At which biaxial strain in its plane does the mean nearest-neighbour distance of NaBiCl4 (single layer) reach 2.714 Å, within 0.001 Å? I ran PBEsol+D3 calculations in GPAW to find out. The settings we could run are 0, +1, +2 and +4 %. Nothing in between was computed.

First run at 0 %: 2.707 Å. Stretching a crystal usually moves its atoms apart. Given that the value is too low, +2 % is the sensible next setting, and it gives 2.714 Å. This one is inside the tolerance, and the search ends with two runs.